The aim of this numerical experiment is to find, among 11 crystals that contain yttrium, one whose bulk modulus is 71 GPa within 3 GPa. The bulk modulus is calculated with MACE-MPA-0 in MACE, one candidate at a time.

The following table lists the volume per atom of each candidate, as known from earlier calculations.

```
candidate         structure  volume per atom (Å³)
Y2GeSnO7                 Cm                15.359
YAlO3                    Cc                15.291
YScAl2N4                 Pm                13.122
Y2GaInN4               P2/m                13.054
LuYO3                   R3c                14.212
YInCu2O4               C2/m                15.187
YCu               CsCl type                21.345
YAl2Cu3O6              C2/m                11.883
YN                 P6_3/mmc                17.359
Y2ScTaO7               Cmmm                13.402
YAlO3      cubic perovskite                10.225
```

Earlier results for crystals that contain yttrium show that those with a larger volume per atom mostly have a lower bulk modulus, and this guides the choice of the next candidate.

1. The search starts with YAlO3 (cubic perovskite), whose bulk modulus is calculated to be 191 GPa.
2. This is too high, so the next candidate should have a larger volume per atom. We choose YCu, whose volume per atom is 21.345 Å³, and obtain 71 GPa.

The crystal therefore matches the target within the tolerance and is the one the search was looking for.